### Screening of crystals that contain scandium for a target band gap

Which of 10 crystals that contain scandium has a band gap of 0.856 eV, within 0.070 eV, is examined here with TM in VASP 6.6.1, the band gap being calculated for one candidate at a time.

As a starting point, the volume per atom of each candidate, as determined in earlier calculations, is shown below.

```json
[
  {"candidate": "ScAl5N6", "structure": "P3m1", "volume per atom (Å³)": 11.030},
  {"candidate": "ScAl2", "structure": "P6/mmm", "volume per atom (Å³)": 17.960},
  {"candidate": "ScIn2N3", "structure": "Immm", "volume per atom (Å³)": 12.297},
  {"candidate": "ScGa2N3", "structure": "Immm", "volume per atom (Å³)": 10.228},
  {"candidate": "YSc2InN4", "structure": "Cmmm", "volume per atom (Å³)": 12.579},
  {"candidate": "Sc2AsTe", "structure": "R-3m", "volume per atom (Å³)": 22.437},
  {"candidate": "SrSc2ZrO6", "structure": "P4/mmm", "volume per atom (Å³)": 12.735},
  {"candidate": "Sc2AlInN4", "structure": "Cmmm", "volume per atom (Å³)": 11.002},
  {"candidate": "ScGa2", "structure": "P6/mmm", "volume per atom (Å³)": 17.088},
  {"candidate": "ScSiO", "structure": "R-3m", "volume per atom (Å³)": 14.555}
]
```

Among crystals that contain scandium, a larger volume per atom has been found in earlier results to go mostly with a smaller band gap, and the selection was guided accordingly.

The first candidate is ScSiO, for which a band gap of 0.251 eV is obtained. The value is too low, and ScIn2N3, having a smaller volume per atom of 12.297 Å³, is therefore examined. It gives 0.861 eV. This crystal meets the target within the tolerance and is thus the one being looked for.